The question is at which isotropic strain the volume per atom of GaAs (zinc blende) reaches 22.38 Å³, within 0.10 Å³. I answered it with r2SCAN calculations in the unnamed plane-wave code. The settings available to me are -3, -2.5, -2, -1.5, -1, -0.5 and 0 %, and nothing in between.

The first run, at −1 %, gives 22.07 Å³. Right now the value is too low. Since a stretched lattice has more volume per atom, I moved to −0.5 %. The value there is 22.41 Å³. That is close enough to the target of 22.38 Å³, and I stopped there. An interpolation between the runs places exactly 22.38 Å³ near −0.544 %.